Finding a match for a given band gap in crystals that contain iodine

Search among 8 crystals that contain iodine for a band gap of 0.610 eV, tolerance 0.060 eV. Method: PBE in the unnamed plane-wave code, one candidate per run. The table lists the volume per atom for each candidate, from earlier calculations.

```
candidate           volume per atom (Å³)
Mn2PI (Cm)                          21.5
Rb2SnPbI6 (P4/mmm)                  50.9
Cs2NaPb3I9 (P-3m1)                  52.0
CsTlIF2 (Imm2)                      33.5
CaZnPI (R3m)                        29.1
Rb2HgPdI6 (I4/mmm)                  43.6
CuAu3I4 (R-3m)                      26.6
Ag3IBr2 (P-3m1)                     26.3
```

Earlier results on crystals that contain iodine are used here. In that group, the band gap is mostly larger where the volume per atom is larger.

1. Start: CaZnPI, with a band gap of 1.595 eV.
2. The result is above target. We move to a smaller volume per atom and pick Mn2PI (21.5 Å³). Result: 0.000 eV.
3. A linear estimate puts the target at about 24.4 Å³ in volume per atom. The nearest candidate left is Ag3IBr2, with 26.3 Å³. Result: 0.645 eV.

The target was 0.610 eV. This crystal meets it, so the search stops.